AlGa2P3 (Cc): the share of P replaced by As that gives a chosen lattice parameter a

The question here is the share of P replaced by As at which the lattice parameter a of AlGa2P3 (Cc) comes to 11.883 Å, within 0.020 Å. It is answered by calculations with PBEsol+D3 in GPAW 26.7.0. Calculations can be done at 0, 16.7, 50, 83.3 and 100 % and at no other setting.

The first value, obtained at 16.7 %, is 11.601 Å.

Too low as it stands, the result leaves the direction open, so a second run is made at 83.3 %, giving 11.887 Å.

With this value the target of 11.883 Å is met, and no further run is needed.

An interpolation between runs puts the exact value of 11.883 Å at about 82.4 %.